Screening crystals of three elements by minimum direct gap

Among 10 crystals of three elements, we search for one whose minimum direct gap is 6.113 eV within 0.200 eV. The candidates are calculated one by one with PBE+D3(BJ), using SIESTA 5.4.2.

For each candidate, the mean nearest-neighbour distance from earlier calculations is listed here.

\begin{tabular}{lrr}
\hline
candidate & structure & mean nearest-neighbour distance (Å) \\
\hline
CaGeO3 & R-3c & 1.860 \\
AlIn2Sb3 & I-4m2 & 2.760 \\
AlAgS2 & R3m & 2.406 \\
InCuO2 & R-3m & 1.940 \\
MgZnO2 & P-4m2 & 1.985 \\
AlInAs2 & Pmn2\_1 & 2.507 \\
Mg2BiCl & R3m & 2.700 \\
GaIn3O6 & R3 & 2.071 \\
NaBF4 & Cmcm & 1.565 \\
AlGa4As5 & R3m & 2.476 \\
\hline
\end{tabular}

In crystals of three elements, as earlier results show, the minimum direct gap mostly decreases as the mean nearest-neighbour distance becomes larger. This served as our guide in the search.

The first candidate is AlGa4As5, and its minimum direct gap comes out as 0.576 eV. Too low, so we move to a smaller mean nearest-neighbour distance. The candidate CaGeO3 has 1.860 Å and gives 2.753 eV. Since the value is too low, the next choice is NaBF4, with a smaller mean nearest-neighbour distance of 1.565 Å. Its result is 8.357 eV. After three runs, the search ends without a match. The results so far and the rule that guided the search both point to a wanted crystal with a mean nearest-neighbour distance between 1.565 Å and 1.860 Å, but none of the candidates not yet tried falls in that range. The closest result was that of NaBF4, at 8.357 eV.